Tuning the density of CF4 (C2/c) by pressure

Calculations with HSE06+D3, done in VASP 6.6.1, are used to find the pressure at which the density of CF4 (C2/c) comes to 2.92 g/cm³, within a tolerance of 0.04 g/cm³. For reference, the available settings are 0, 2, 4, 6 and 8 GPa, and no others.

The search starts at 2 GPa, with a result of 2.58 g/cm³. The current value is too low. From physics, pressure raises the density, so the search steps to 4 GPa. This gives 2.79 g/cm³.

A straight line through the last two runs reaches the target at about 5.2 GPa. The nearest available setting is 6 GPa, which gives 2.94 g/cm³. This falls within the tolerance, so the search is complete.